Searching crystals of space group P-6m2 that contain tin for a target mean nearest-neighbour distance

Which of 11 crystals of space group P-6m2 that contain tin had a mean nearest-neighbour distance of 2.492 Å, within 0.020 Å? To find out, we calculated the mean nearest-neighbour distance of one candidate at a time, using LDA in VASP.

For every candidate, the mean atomic mass was known in advance. It is given in the table below.

```
candidate,mean atomic mass (u)
SnPbP2,97
AgAu2Sn,155
Ag3Sn,111
AlCu2Sn,68
Ga2CdSnO6,47
Hf4CdSnC2,121
SnPbBi2,186
AlAu2Sn,135
Cu2PdSn,88
Ti4CdSnC2,56
Ti2SiSn,61
```

Among crystals of space group P-6m2 that contain tin, a higher mean atomic mass had mostly gone together with a larger mean nearest-neighbour distance in earlier results. This pattern helped us decide which candidate to try.

The search started with Ti2SiSn. The calculation gave 2.657 Å. Too high. We moved to a crystal with a lower mean atomic mass and chose Ga2CdSnO6, at 47 u. Its result was 2.004 Å. We drew a straight line through the last two results. It reached the target at a mean atomic mass of about 57 u, so we took Ti4CdSnC2, the closest remaining candidate at 56 u. It gave 2.306 Å. After three runs, the search ended without finding the crystal. The results, together with the rule we followed, put its mean atomic mass between 56 u and 61 u. None of the remaining candidates lay in that window. The nearest value we obtained was 2.657 Å, for Ti2SiSn.